**Screening of crystals that contain bismuth by minimum direct gap**

To identify which of 10 crystals that contain bismuth had a minimum direct gap of 2.3 eV within 0.1 eV, the candidates were calculated individually with LDA in CP2K 2026.2. Earlier calculations had already provided the formation energy for each candidate, as shown below.

| candidate | structure | formation energy (eV/atom) |
|---|---|---|
| BiSb3Te2Se4 | Cm | −0.222 |
| BiSbTeSe2 | P2/m | −0.204 |
| Bi3SbTe3Se3 | Pm | −0.215 |
| Bi2PICl2 | Pmn2_1 | −0.589 |
| CuBiSbCl | P3m1 | −0.201 |
| AlBiTeSe2 | R3m | −0.416 |
| CdBiClO2 | P2_1/m | −1.288 |
| Bi2O3 | Fd-3m | −1.166 |
| CaMg2BiAs | P3m1 | −0.774 |
| BiSbN2F2 | C2/c | −0.787 |

Earlier work on crystals that contain bismuth had shown a general tendency for a higher formation energy to accompany a smaller minimum direct gap, and the search followed this tendency.

1. BiSbN2F2 was calculated first, and its minimum direct gap was found to be 1.8 eV.
2. Being too low, the result led to the choice of Bi2O3, a crystal with a lower formation energy of −1.166 eV/atom, which yielded 2.3 eV.

The crystal was therefore the one sought, and the search concluded.